Which of the crystals of space group P3m1 has the wanted maximum zone-centre phonon frequency without LO shift

Goal: a maximum zone-centre phonon frequency without LO shift of 257 cm⁻¹, with a tolerance of 20 cm⁻¹. Candidates: 11 crystals of space group P3m1. Method: PET-OMat-S in UPET 0.3.1, one crystal per run.

Candidates with their known mean atomic mass:

| candidate | mean atomic mass (u) |
|---|---|
| Fe2PdPt | 103 |
| Ni2AgRh | 82 |
| Si5Sn3C4 | 45 |
| Mg4Te2SeS | 58 |
| AlMoN2 | 38 |
| Mn2Cd4Se3S3 | 74 |
| Zn3CdSeS3 | 60 |
| WSiN2 | 60 |
| Si3Ge5Pb3C | 90 |
| Al3Ga3SbP5 | 47 |
| ZnPb2Te2Se | 136 |

In earlier results on crystals of space group P3m1, mean atomic masses and maximum zone-centre phonon frequencies without LO shift mostly move in opposite directions: a higher mean atomic mass, a lower maximum zone-centre phonon frequency without LO shift. That guides the choice.

To begin, Al3Ga3SbP5 was calculated. It gives 438 cm⁻¹. To bring the value down, the next candidate has a higher mean atomic mass: Zn3CdSeS3 (60 u). It returns 324 cm⁻¹. The last two points suggest, on a straight line, a mean atomic mass of about 68 u. With 74 u, Mn2Cd4Se3S3 is the closest remaining choice, giving 299 cm⁻¹. Linear estimate from the last two results: a mean atomic mass near 98 u. Of the remaining candidates, Fe2PdPt, at 103 u, comes nearest. Result: 245 cm⁻¹. Done in four runs: this crystal is the one that was looked for.